ScTe (P6_3/mmc): the share of Te replaced by Se required for a given volume per atom

It was to be found at which share of Te replaced by Se the volume per atom of ScTe (P6_3/mmc) comes to 19.7 Å³, within 0.2 Å³. For this, calculations were run with PBEsol in VASP 6.6.1. Calculations are restricted to the settings 0, 25, 62.5, 87.5 and 100 %, and no others can be run.

A first run was made at 0 % and gave 24.4 Å³. Since the first run already used an extreme setting and its value came out too high, the search could only continue in one direction. The next run was made at 25 %, which gave 23.3 Å³. Going further in the same direction, a run at 62.5 % was made, giving 21.5 Å³. A linear estimate from the last two runs puts the target at about 100 %, so the nearest setting available, 100 %, was used next. It gave 19.7 Å³. This lies within the tolerance, and the search was stopped after four runs.